The search covers 9 crystals of space group P6_3/mmc. Sought: a maximum zone-centre phonon frequency without LO shift of 278.94 cm⁻¹ within 20.00 cm⁻¹, calculated with rev-vdW-DF2 in CP2K 2026.2, one candidate per run. Known mean nearest-neighbour distance per candidate, taken from previous calculations:

```
candidate	mean nearest-neighbour distance (Å)
AlC	2.002
TaSn	2.764
WSe2	2.553
Ag	2.916
TaC	2.134
NbC	2.140
TiSn	2.746
NbS2	2.489
KLiTe	3.028
```

Guide for the search: in crystals of space group P6_3/mmc, earlier results pair a larger mean nearest-neighbour distance mostly with a lower maximum zone-centre phonon frequency without LO shift.

1. First run on NbS2: 388.30 cm⁻¹.
2. A larger mean nearest-neighbour distance should lower the result. Candidate TiSn (2.746 Å) gives 256.96 cm⁻¹.
3. Since the value is below the target, WSe2 follows, with its smaller mean nearest-neighbour distance of 2.553 Å. It gives 300.38 cm⁻¹.

Search ended without a match after three runs. From the results so far and the search rule, the wanted crystal should have a mean nearest-neighbour distance between 2.553 Å and 2.746 Å, but no untried candidate falls in that range. Closest result: WSe2, at 300.38 cm⁻¹.